For Si2SnC (Fmm2), the aim is to find the strain along [001] under uniaxial stress at which the mean nearest-neighbour distance comes to 2.0029 Å, within 0.0004 Å, using r2SCAN calculations in GPAW. Only the settings -1, 0, +1 and +2 % were available for the runs.

With 0 % as the first setting, the result is 1.9971 Å. It is known that stretching a crystal usually moves its atoms apart. With the present value too low, the next run therefore uses +2 %, which yields 2.0032 Å. Reaching 2.0032 Å at +2 %, the run meets the target of 2.0029 Å. The search took two runs.